Finding the number of layers that sets the ionisation energy of SnS2 (CdI2 type)

At which number of layers does the ionisation energy of SnS2 (CdI2 type) reach 7.19 eV, within 0.01 eV? Calculations with HSE06@PBE in GPAW 26.7.0 answer this. The structures used here were relaxed with PBE+D3(BJ) before these calculations were made. Only the values 1, 2, 3 and 4 layers can be sampled in the calculations.

The starting point is 1 layer. It gives 7.32 eV.

Run one used the outermost setting, and the value came out too high. The remaining settings are all on one side. The search moved to 2 layers. This run gave 7.28 eV.

The last step went the right way but not far enough. The next run is at 4 layers, further on, and gives 7.19 eV.

This result lies close enough to the target of 7.19 eV. The search stops after three runs.